# Which of the crystals that contain vanadium has the wanted Sommerfeld coefficient

We search 12 crystals that contain vanadium for a Sommerfeld coefficient of 1.22 mJ/(K²·mol of atoms), within 0.10 mJ/(K²·mol of atoms), calculating one candidate at a time with PBEsol+DMFT in w2dynamics 1.1.5 on the bands of Quantum ESPRESSO 7.5. All structures had been relaxed with r2SCAN before the properties were calculated with a different method. DMFT describes the paramagnet at 600 K. From earlier calculations, the quasiparticle mass enhancement of each candidate is already known, and the values are listed below.

```
candidate,structure,mass enhancement
Ta3VC4,Pm-3m,1.2
V3Rh5,Amm2,1.4
VS,Pnma,1.5
Ti2VSiC4,P3m1,1.2
VIr,Cmmm,1.3
VC,rock salt,1.2
V2CrRh5,Amm2,1.5
V2SnC,P6_3/mmc,1.3
VWB4,Pmma,1.2
Ta2V2Si4AsP3,I4mm,1.1
HfTaV2Ge2,P4mm,1.1
VW,Fd-3m,1.2
```

Among crystals that contain vanadium, a larger quasiparticle mass enhancement has mostly gone together with a larger Sommerfeld coefficient in earlier results. This trend, which we apply only within crystals that contain vanadium, guides our choice.

The first candidate is V2CrRh5, whose Sommerfeld coefficient comes out at 3.70 mJ/(K²·mol of atoms). The result is too high, so we pick Ta3VC4, which has a smaller quasiparticle mass enhancement of 1.2. Its calculation gives 1.21 mJ/(K²·mol of atoms). We have therefore found the crystal in question and can stop here.